Candidates come from a set of 11 crystals of space group R-3m that contain gallium, and PBE calculations in GPAW give the Fermi velocity of each in turn until one reaches 6.657 ×10⁵ m/s, within 0.300 ×10⁵ m/s.

The following table lists the mean nearest-neighbour distance for each candidate, taken from earlier calculations.

```
candidate  mean nearest-neighbour distance (Å)
GaIn                                     3.077
CaGa2                                    2.837
GaPb                                     3.246
GaInBi2                                  3.031
BaGaCu2                                  2.699
LiGaTe2                                  2.894
GaAuTe2                                  2.916
GaInP2                                   2.641
Ga2TeS                                   2.757
GaBi                                     3.273
GaInSb2                                  2.940
```

The search draws on earlier results for crystals of space group R-3m that contain gallium, which show that a larger mean nearest-neighbour distance mostly comes with a higher Fermi velocity.

A calculation on GaPb opens the search and returns 12.071 ×10⁵ m/s.

Too high, so we turn to CaGa2, whose mean nearest-neighbour distance of 2.837 Å is smaller. It gives 6.784 ×10⁵ m/s.

This meets the target of 6.657 ×10⁵ m/s, and the search stops after two runs.